The aim is to find the biaxial strain in the (001) plane at which the mean nearest-neighbour distance of CdHgO2 (P4/mmm) reaches 2.35 Å, to within 0.01 Å. This is determined from calculations with PBE in VASP 6.6.1. Runs can be carried out at 0, +0.8, +1.6 and +2.4 %, and nowhere in between.

The search begins at 0 %, which gives 2.42 Å. A value above the target from the first run, taken at an end of the range, leaves only one direction open. Next in that direction is +1.6 %, with a result of 2.37 Å. On a linear estimate from the two latest runs, the target lies near +2.24 %. The nearest setting is +2.4 %, giving 2.35 Å. This lies within the tolerance, so the search ends here.